We sought, among 10 crystals that contain niobium, a crystal with a longitudinal speed of sound of 4.5 km/s to within 0.1 km/s. Candidates were calculated one after another with SevenNet-0 using SevenNet 0.13.0.

Earlier calculations provide the mean nearest-neighbour distance for all candidates, as summarised below.

```
candidate   structure  mean nearest-neighbour distance (Å)
HfTiTaNbO8        P-1                               2.0259
NbW2           I4/mmm                               2.7453
Sm2NbVO8          I-4                               1.9200
Sr2TiNbO6       Fm-3m                               2.1629
Nb6AlIn          Pm-3                               2.6366
NbRuO4         P2_1/c                               2.0350
Nb2Fe3Mo         R-3m                               2.5925
Hf2Nb2SiN5       Immm                               2.1229
NbGa10Mo          R-3                               2.7561
NbVSn2O8         Immm                               2.0234
```

Earlier results establish a tendency within crystals that contain niobium: those with a larger mean nearest-neighbour distance mostly have a lower longitudinal speed of sound. The candidates were chosen with this in mind.

The calculation for Sm2NbVO8, taken first, gives 5.4 km/s. With the value above the target, the search moved to Sr2TiNbO6, a crystal with a larger mean nearest-neighbour distance (2.1629 Å), which gives 7.1 km/s. The outcome for Sr2TiNbO6 does not follow the rule of thumb, suggesting that the mean nearest-neighbour distance accounts for only part of the variation. To lower the result, we selected a crystal with a larger mean nearest-neighbour distance: NbW2, at 2.7453 Å. Its calculation yields 4.5 km/s. The result lies within the tolerance, and this crystal is therefore the one sought.